### Setting the density of AlGa3In2P6 (Cm) by pressure

This memo tracks a search on AlGa3In2P6 (Cm). The pressure is varied until the density is 4.88 g/cm³ within 0.02 g/cm³. All runs use r2SCAN in VASP 6.6.1. The run grid is fixed at 0, 3, 6 and 9 GPa. Points between these settings cannot be run.

We begin at 0 GPa and get 4.41 g/cm³. The last result was too low. The next step follows because pressure raises the density. It is 6 GPa, which gives 4.75 g/cm³. A straight line through the last two runs reaches the target at about 8.3 GPa. The nearest available setting is 9 GPa. It gives 4.89 g/cm³. The result is close enough to 4.88 g/cm³. The search ends here, after three runs.